The pressure is varied for WSnO5 (I4mm). The aim is a lattice parameter c of 8.7637 Å, with a tolerance of 0.0300 Å. VASP 6.6.1 computes each run with PBEsol. The search is limited to the settings 0, 2, 4 and 8 GPa.

First run: at 0 GPa, the value is 9.3140 Å. The value so far is too high. We know that pressure usually shortens the lattice parameters. The next setting is therefore 2 GPa. It gives 9.1869 Å. A linear estimate puts the target at about 8.7 GPa. The closest setting we can use is 8 GPa. This yields 8.7636 Å. That lies within the tolerance. The search took three runs.

The runs are summarized in the following table. They appear in the order in which they were carried out.

| pressure (GPa) | c (Å) |
|---|---|
| 0 | 9.3140 |
| 2 | 9.1869 |
| 8 | 8.7636 |